### Required strain along [1-100] under uniaxial stress for a given volume per atom of BiSbTe2 (P3m1)

This memo records a search for the strain along [1-100] under uniaxial stress at which BiSbTe2 (P3m1) reaches a volume per atom of 33.12 Å³, give or take 0.02 Å³. All runs use MACE-MPA-0+D3(BJ) in MACE 0.3.16. For this check, calculations are possible at -1.2, 0, +1.2 and +2.4 % only, and I cannot add intermediate settings.

Starting point: 0 %, with a result of 33.24 Å³. The value so far is too high. Since stretching a crystal usually gives it more volume, I moved to −1.2 %, which gave 33.12 Å³. This is close enough to the target of 33.12 Å³, and the search ends after two runs.